**The volume per atom of P2S3 (P2_1/c) as a function of share of S replaced by Se**

At which share of S replaced by Se does P2S3 (P2_1/c) reach a volume per atom of 23.97 Å³, within 0.10 Å³? We answer this with HSE06+D3 calculations in VASP. We can run at 0, 16.7, 50, 91.7 and 100 % only.

At 16.7 %, the first result is 24.51 Å³. That is too high, and one run does not show which way to go, so a second run follows at 0 %. It gives 24.00 Å³. This lies within the tolerance of the target, so the search ends after two runs.